The task is to determine the strain along [100] under uniaxial stress that brings the minimum optical phonon frequency of AgMo (Cmmm) to 81.1 cm⁻¹ within 0.8 cm⁻¹. All runs use MACE-MPA-0 in MACE. Runs are available only at the following settings: -2.4, -1.2, 0, +1.2 and +2.4 %.

A first calculation at −2.4 % returns 73.7 cm⁻¹.

First run at an extreme setting: value too low. Remaining settings are all on one side. Next run: −1.2 %, result 77.6 cm⁻¹.

By a linear estimate, the target lies at about −0.1 %. Running at the nearest available setting, 0 %, gives 81.5 cm⁻¹.

The result meets the target of 81.1 cm⁻¹ within tolerance. The search ends after three runs.